Question: which of 12 crystals of three elements has a minimum direct gap of 1.10 eV, within 0.10 eV? Minimum direct gap was calculated one candidate at a time with PBEsol in VASP.

The volume per atom of each candidate is known from earlier calculations:

```
candidate	structure	volume per atom (Å³)
Li4SiO4	Cmcm	8.993
AgGaS2	P-4m2	20.877
NbCoPb	half-Heusler	17.797
VInO4	Cmcm	13.601
LuAlO3	P3m1	11.407
CsNbO3	P4mm	17.646
PdSeO4	C2/c	15.809
TaNbO5	Pmm2	13.837
BaNiO3	P6_3mc	12.947
ZrHf3S8	I-42m	19.851
BPSe4	I-4	22.323
CsAuI3	I4/mmm	39.558
```

The choice is guided by earlier results for crystals of three elements, where a larger volume per atom mostly came with a smaller minimum direct gap.

First candidate: CsAuI3, with a minimum direct gap of 0.49 eV. Too low. Moving to a smaller volume per atom, I ran AgGaS2 (volume per atom 20.877 Å³) and got 0.59 eV. Too low, so next a crystal with a smaller volume per atom: NbCoPb (17.797 Å³), which gives 1.29 eV. Since the value is too high, a larger volume per atom is needed. ZrHf3S8, with 19.851 Å³, gives 1.11 eV. That is close enough to 1.10 eV to be within the tolerance, so this crystal is the one sought.